The question is at which pressure the density of TaSiSnC (Pmm2) reaches 8.8 g/cm³. A tolerance of 0.1 g/cm³ is allowed. Calculations with PBEsol in SIESTA 5.4.2 answer it. The search is limited to the settings 0, 5, 10 and 20 GPa.

The search begins at 0 GPa. This gives 8.5 g/cm³. The value so far is too low. We know that pressure raises the density. The next setting is therefore 5 GPa. It gives 8.8 g/cm³. That lies within the tolerance. The search took two runs.